Which thickness of a film with (010) faces brings BaGa2As2 (P2_1/c) to the wanted band gap

You wanted to know at which thickness of a film with (010) faces BaGa2As2 (P2_1/c) has a band gap of 0.55 eV, to within 0.01 eV. I ran PBEsol in VASP at several settings to find out. For the setting itself, the options are limited to 4.9, 9.9, 14.8 and 19.7 Å.

Starting at 9.9 Å, the calculation gave 0.68 eV.

Too high, but with only one run I couldn't tell which way to move. A second run at 19.7 Å gave 0.85 eV.

Since the last step went the wrong way, I switched to 4.9 Å on the other side and got 0.55 eV.

That was close enough, so the search ended after three runs.